# A search for a wanted effective hole mass among crystals that contain arsenic

Which of 9 crystals that contain arsenic has an effective hole mass of 3.526 mₑ, within 0.020 mₑ? Calculations in VASP 6.6.1 with LDA answer this, one candidate after another. The following table lists the minimum direct gap of the candidates. Each value is taken from earlier calculations.

| candidate | structure | minimum direct gap (eV) |
|---|---|---|
| Al2InBAs4 | Pm | 0.515 |
| Ga4AsP3 | R3m | 1.242 |
| GaAl3As4 | Cm | 1.015 |
| LiAsI4 | C2/m | 1.425 |
| Al3Sb2As | I-4m2 | 0.882 |
| NaAsF4 | R-3m | 4.005 |
| Al2InAsP2 | P3m1 | 1.646 |
| AlBAs2 | P-4m2 | 0.546 |
| AlGa6InAs8 | I-42m | 0.525 |

Earlier results for crystals that contain arsenic show a pattern. Those with a larger minimum direct gap mostly have a larger effective hole mass. This guides our choice among them.

First, Al2InAsP2 is calculated. Its effective hole mass is 0.249 mₑ.

This result is too low. A crystal with a larger minimum direct gap is tried next. That is NaAsF4, with a minimum direct gap of 4.005 eV. It gives 3.514 mₑ.

The result lies within the tolerance. So this is the crystal sought.